## Finding the pressure at which Sc3Si2N3O4 (I-4m2) reaches a target density

Which pressure gives Sc3Si2N3O4 (I-4m2) a density of 4.550 g/cm³, within 0.008 g/cm³? Runs with PBEsol in Quantum ESPRESSO 7.5 are carried out until this is settled. Each run must use one of the following settings: 0, 2.5, 5, 7.5 and 10 GPa.

The first run, at 0 GPa, gives 4.376 g/cm³. The value obtained so far is too low. Since pressure raises the density, the next run uses 2.5 GPa, which gives 4.420 g/cm³. A linear estimate from the last two runs places the target near 9.9 GPa. We therefore run at 10 GPa, the closest setting available, and obtain 4.545 g/cm³. Since this is within the tolerance, the search is complete.